**Volume per atom of Na4AlAgSn2 (C2/m) as a function of strain along [001] under uniaxial stress**

At which strain along [001] under uniaxial stress does the volume per atom of Na4AlAgSn2 (C2/m) reach 26.13 Å³, within 0.02 Å³? PET-OMAD-S calculations in UPET 0.3.1 are used to find out. Runs are restricted to -1, 0, +1 and +2 %, with no intermediate settings possible.

Starting from 0 % gives 25.99 Å³. The search moves to +1 %, because the value is too low and stretching a crystal usually gives it more volume. The result there is 26.13 Å³. This is within the tolerance, so the search ends after two runs.